**Finding a target bulk modulus among crystals that contain carbon**

We look for a bulk modulus of 80 GPa, within 4 GPa, among 13 crystals that contain carbon. Each candidate is calculated in turn with MACE-MPA-0 in MACE.

The formation energy of each candidate is known from earlier calculations:

| candidate | structure | formation energy (eV/atom) |
|---|---|---|
| TaNbC | P3m1 | -0.5845 |
| Zr2Hf2C3N | R3m | -1.1940 |
| TiTa2VC2 | P3m1 | -0.5902 |
| Hf2CO | R-3m | -1.8837 |
| Hf5TiC2N4 | P-3m1 | -1.5343 |
| Ti2Mo2CN3 | Imm2 | -0.8207 |
| Hf3Ta3Al2C4 | P3m1 | -0.7058 |
| Nb6CN2 | P-3m1 | -0.7024 |
| GeSn2C | P-4m2 | 0.5016 |
| Ti7CrCN3 | C2 | -1.0198 |
| ZrTiC2 | P4/mmm | -0.7719 |
| Mg2Fe3Co3C2 | P-4m2 | -0.0376 |
| GeC | wurtzite | 0.3833 |

To choose among the candidates, we use what earlier results show for crystals that contain carbon: a higher formation energy mostly comes with a lower bulk modulus.

Candidate 1 is ZrTiC2. The calculation gives 236 GPa.

The result is too high. We move to a crystal with a higher formation energy, GeSn2C (0.5016 eV/atom), which gives 78 GPa.

The result is within the tolerance. This is the crystal we were searching for.